### Matching a target surface energy within a set of films with (111) faces

The question addressed is which of 14 films with (111) faces reaches a surface energy of 0.497 J/m², within 0.090 J/m². The surface energy is obtained candidate by candidate from PBEsol calculations in the unnamed code.

Values of the mean nearest-neighbour distance from earlier calculations are listed below for all candidates.

```
candidate     crystal structure    film  mean nearest-neighbour distance (Å)
TiPt3(111)           Cu3Au type   6.8 Å                               2.6921
Mg2C(111)          antifluorite   9.4 Å                               2.3463
IrSn2(111)             fluorite  14.7 Å                               2.7277
V(111)                      bcc  12.0 Å                               2.4176
Ga2Au(111)         antifluorite   3.5 Å                               2.5519
Cs2SnI6(111)              Fm-3m   6.7 Å                               3.0926
CoPt3(111)           Cu3Au type  11.1 Å                               2.6567
YSn3(111)            Cu3Au type  10.7 Å                               3.1426
Ti3Au(111)           Cu3Au type  11.6 Å                               2.8120
TmMg3(111)           Cu3Au type   5.4 Å                               3.2092
MnPt3(111)           Cu3Au type   8.9 Å                               2.6970
Co(111)                   Fd-3m  13.2 Å                               2.3593
GaFe3(111)           Cu3Au type   6.2 Å                               2.4865
GdPt3(111)           Cu3Au type   7.1 Å                               2.8405
```

Among films with (111) faces, a larger mean nearest-neighbour distance has in earlier results mostly gone with a lower surface energy, and the selection is guided accordingly.

CoPt3(111) is calculated first. Its surface energy is 1.936 J/m². Since the result is too high, the search moves to a larger mean nearest-neighbour distance. The candidate YSn3(111), whose mean nearest-neighbour distance is 3.1426 Å, gives 0.512 J/m². It is thus the crystal that was sought, and the search ends here.